Screening crystals of space group P-6m2 for a target Young's modulus

Calculations with PET-OMat-S in UPET, one candidate at a time, look for a Young's modulus of 38.1 GPa within 6.0 GPa among 11 crystals of space group P-6m2. Known mean nearest-neighbour distances of the candidates, taken from earlier calculations, are listed below.

| candidate | mean nearest-neighbour distance (Å) |
|---|---|
| CdNi2Cu2Ge | 2.478 |
| Mn6GaSn | 2.539 |
| V2CuAuSe4 | 2.413 |
| Ca3SiTe | 3.116 |
| TiNi6SiGe5 | 2.430 |
| Cu2SnBi | 2.643 |
| Ni4HgGe | 2.445 |
| SrCdGe | 2.952 |
| FeCo2Ni | 2.465 |
| Ti4AlCdC2 | 2.330 |
| V2CuAuTe4 | 2.582 |

Earlier results for crystals of space group P-6m2 show that a larger mean nearest-neighbour distance mostly goes with a lower Young's modulus. This guides the choice of candidates.

For Mn6GaSn, the first candidate, Young's modulus is 121.5 GPa.

The value is above the target, so the next candidate has a larger mean nearest-neighbour distance. This is SrCdGe (2.952 Å), which gives 55.6 GPa.

Linear estimate for mean nearest-neighbour distance: about 3.062 Å. Next Ca3SiTe, the nearest remaining at 3.116 Å: 36.5 GPa.

This crystal is the one looked for, and the search ends here.